# Search among tellurium-doped crystals that contain phosphorus for a target substitution energy

Target: a substitution energy of 0.455 eV, within 0.070 eV. Candidates: 11 tellurium-doped crystals that contain phosphorus. Method: PET-OMat-S in UPET, one candidate per run. Previous calculations provide the following distance to the site's neighbours for the candidates.

| candidate | crystal structure | defect | mean distance to neighbours (Å) |
|---|---|---|---|
| Ge2PBr | – | Te-doped, sheet, cell of 32 atoms | 2.691 |
| Na2Re2AsP | P4mm | Te-doped, +3% biaxial strain in the (001) plane, cell of 24 atoms | 2.667 |
| Al2Ga5As6P | R3m | Te-doped, cell of 42 atoms | 2.724 |
| TaNbMoP3 | R3 | Te-doped, cell of 24 atoms | 2.669 |
| Al3As2P | Imm2 | Te-doped, cell of 30 atoms | 2.697 |
| In7As4P3 | R3 | Te-doped, cell of 28 atoms | 2.915 |
| CdGeP2 | I-42d | Te-doped, cell of 32 atoms | 2.776 |
| GaAlP2 | R3m | Te-doped, cell of 28 atoms | 2.678 |
| AlGa5As3P3 | Pm | Te-doped, cell of 24 atoms | 2.685 |
| TiZn3AgP4 | P-43m | Te-doped, cell of 36 atoms | 2.803 |
| In3SbP2 | P3m1 | Te-doped, cell of 24 atoms | 2.905 |

The choice of the next candidate follows a trend from earlier results for tellurium-doped crystals that contain phosphorus: where the distance to the site's neighbours is larger, the substitution energy is mostly lower. For Te-doped TiZn3AgP4, the first candidate, the substitution energy is -0.860 eV. This is too low, so the next candidate has a smaller distance to the site's neighbours: Te-doped TaNbMoP3, with 2.669 Å. It gives 2.552 eV. A straight line through the last two results puts the target at a distance to the site's neighbours of about 2.751 Å. Of the remaining candidates, Te-doped CdGeP2 comes nearest (2.776 Å) and gives 0.424 eV. This matches 0.455 eV within the tolerance. The search ends here.